# A search over biaxial strain in the (001) plane for the wanted density of GaInP2 (P-4m2)

Here is the question. At which biaxial strain in the (001) plane does the density of GaInP2 (P-4m2) reach 4.296 g/cm³, within 0.007 g/cm³? We answer it with PET-OMat-S calculations in UPET. The catch is that runs exist for 0, +0.8, +1.6 and +2.4 % and for nothing in between.

We start at +1.6 %. The result is 4.275 g/cm³. Right now we are too low. From physics, stretching a crystal usually lowers its density. So the next run should use +0.8 %. That run gives 4.309 g/cm³. Look at +0.8 % and +1.6 %, which sit next to each other. The target 4.296 g/cm³ falls between their results. But neither one is close enough. Of the two, +0.8 % comes closest, at 4.309 g/cm³. Drawing a line between them, we would hit the target near +1.11 %.